This search varies the strain along [010] under uniaxial stress for Li2TaNbO6 (C2). The target is a mean nearest-neighbour distance of 1.9759 Å, give or take 0.0004 Å. The calculations use PBEsol in VASP 6.6.1. Calculations can be done for 0, +1.2, +2.4 and +3.6 % and for no other setting.

The search begins with a run at 0 %, which gives 1.9786 Å. The first run at an extreme setting gave a value that was too high. This leaves settings on one side only. We therefore try +2.4 %. The result is 1.9732 Å. A straight line through the last two runs reaches the target at about +1.2 %. The nearest available setting is +1.2 %. It gives 1.9759 Å. The tolerance is met, so the search ends. It took three runs in total.

The table below lists all runs in the order they were made.

```
strain (%)  mean nearest-neighbour distance (Å)
0                                        1.9786
2.4                                      1.9732
1.2                                      1.9759
```